This search looks for the shear strain between [1-100] and [11-20] that brings the minimum direct gap of ZnS (wurtzite) to 1.832 eV within 0.006 eV, using FLEUR MaX-R8.1 with LDA. Structure relaxation was done in an earlier step, using HSE06. You can choose from 0, +1.2, +2.4 and +3.6 %. Other settings cannot be run.

The first run, at 0 %, gives 1.869 eV. With the first run at the end of the range already too high, every remaining candidate lies on one side. The workflow picks +2.4 % and obtains 1.817 eV. A linear estimate from the last two runs suggests +1.7 %. The nearest setting on offer is +1.2 %, and it gives 1.845 eV. Between +1.2 % and +2.4 %, two adjacent settings, the result crosses 1.832 eV, but neither lands within the tolerance. The nearest result is 1.845 eV, from +1.2 %. Interpolating linearly between them gives an estimate of about +1.8 %.